The goal is a strain normal to the plane of −0.742 % for MnCo (CsCl type), within 0.200 %. The setting varied is the biaxial strain in the (111) plane. Calculations use PET-OMat-S in UPET 0.3.1. Runs are possible only at the following settings: -3, -1.5, +1.5 and +3 %.

Run one uses −3 %. It yields 2.135 %.
The value so far is too high. Since a crystal that is stretched in a plane usually gets thinner across it, the next setting is taken from the side this points to. That setting is −1.5 %. It gives 0.882 %.
A straight line through the last two runs reaches the target at about +0.4 %. The nearest available setting is +1.5 %. The run at +1.5 % gives −0.810 %.
This value lies within the tolerance. The search is complete after three runs.